The question here is at which pressure the volume per atom of Zr2TiO6 (Immm) reaches 10.64 Å³, to within 0.01 Å³. We answer it with rigid-ion Morse calculations in LAMMPS. The set of possible runs is fixed: 0, 1.5, 3 and 6 GPa.

The search begins with a run at 0 GPa, giving 10.70 Å³.

The current value is too high. It is known that pressure lowers the volume per atom, so 1.5 GPa is the sensible next step. The run at 1.5 GPa gives 10.64 Å³. That is within the tolerance, and the search is complete.